Search over shear strain between [100] and [010] for a target mean nearest-neighbour distance in Fe4CoNi (Pm)

Using LAMMPS 22 Jul 2025 with MEAM, we look for the shear strain between [100] and [010] at which the mean nearest-neighbour distance of Fe4CoNi (Pm) comes to 2.433 Å, to within 0.001 Å. At settings other than 0, +2.25, +4.5 and +6.75 %, no runs can be done.

With 0 % as the starting point, the value is 2.445 Å. With the first run at a limit of the range and its value too high, the remaining choices all lie on one side. The run at +2.25 % yields 2.442 Å.

Not yet far enough. At +4.5 %, further along, the value is 2.433 Å. The target of 2.433 Å is met within the tolerance, and the search is complete after three runs.

For reference, every run from the steps above is collected here, in order.

```
strain (%)  mean nearest-neighbour distance (Å)
0                                         2.445
2.25                                      2.442
4.5                                       2.433
```